The volume per atom of Zn2SiSnO6 (R3) is to reach 10.8 Å³, within 0.1 Å³, by choice of the biaxial strain in the (0001) plane. Runs use MACE-MPA-0+D3(BJ) in MACE. The settings open to calculation are 0, +1, +2 and +3 %, and no others.

The search starts at 0 %, with a result of 10.4 Å³.
The value so far is too low. Since stretching a crystal usually gives it more volume, the next run uses +2 %, which gives 10.6 Å³.
Not far enough yet. A run further on, at +3 %, yields 10.8 Å³.
This meets the target within the tolerance. The search ends after three runs.